The search looks among 12 crystals that contain indium for one with an estimated Vickers hardness of 3.30 GPa, to within 0.10 GPa. Candidates are calculated one after the other with PBEsol in VASP 6.6.1. Earlier calculations provide the formation energy for all candidates, shown in the table.

| candidate | structure | formation energy (eV/atom) |
|---|---|---|
| AlIn4P5 | I-4m2 | −0.2671 |
| Ga2InAsP2 | I-4m2 | −0.2892 |
| GaInSb2 | R3m | −0.0777 |
| Al3InSb4 | P-43m | −0.0958 |
| Ga2InN3 | Imm2 | −0.3948 |
| GaIn4As5 | R3m | −0.2004 |
| GaIn3SbP3 | Amm2 | −0.1715 |
| Al3InSb3As | R3m | −0.1426 |
| AlInP2 | R3m | −0.3648 |
| In2BSb3 | I-4m2 | 0.2922 |
| InAlSb2 | R3m | −0.0800 |
| AlIn4As3P2 | C2 | −0.2538 |

For crystals that contain indium, earlier results suggest that the estimated Vickers hardness is mostly lower where the formation energy is higher. The choice of candidates follows this trend.

1. Starting with GaInSb2, the estimated Vickers hardness comes out at 3.55 GPa.
2. Since the value is too high, the search turns to a higher formation energy, choosing In2BSb3 (0.2922 eV/atom). It gives 3.33 GPa.

This crystal is the one that was looked for, so the search ends after two runs.